This study addressed the strain along [100] under uniaxial stress required for a uniaxial stress of -3.67 GPa in BaSrZr2O6 (Imm2), within 0.50 GPa. The uniaxial stress was calculated with PET-MAD-S 1.6 using UPET 0.3.1. Only the settings -2, -1, +1 and +2 % were available for the calculations.

A first calculation was performed at -1 % and yielded -2.30 GPa.

Because more stretching needs more tensile stress and the last result was too high, the search proceeded to -2 %. This run gave -4.64 GPa.

No setting satisfied the tolerance. The target of -3.67 GPa fell between the results for -2 % and -1 %, which are neighbours among the available settings. -2 % gave the nearest value, -4.64 GPa. A straight-line interpolation between the two results reached the target at about -1.6 %.